At which biaxial strain in the (10-10) plane does the density of TaMoN2 (P-3m1) reach 12.177 g/cm³, within 0.020 g/cm³? Calculations with PBE in CP2K 2026.2 answer this. The available settings are -1.6, -0.8, 0, +0.8 and +1.6 %. Runs at other settings are not possible.

The search starts at 0 % with a result of 12.066 g/cm³. So far the value is too low. Given that stretching a crystal usually lowers its density, -1.6 % is run next and produces 12.303 g/cm³. The last two runs give a linear estimate of about -0.75 %, so the next run is at -0.8 %, the nearest available setting. It gives 12.187 g/cm³. That is close enough to 12.177 g/cm³, and no further runs are made.